### Finding the biaxial strain in the (001) plane that gives ZnAlGaS4 (I-4) a chosen volume per atom

Let me now determine at which biaxial strain in the (001) plane the volume per atom of ZnAlGaS4 (I-4) equals 20.294 Å³ to within 0.050 Å³. I calculate it with r2SCAN, running VASP 6.6.1. Runs are possible at -2.4, -1.2, 0, +1.2 and +2.4 %, and at no other settings.

I begin at 0 %, which gives 20.855 Å³.

So far the result is too high, and I know that stretching a crystal usually gives it more volume. That points me to -2.4 %. It gives 20.319 Å³.

That is within the tolerance, so I stop here.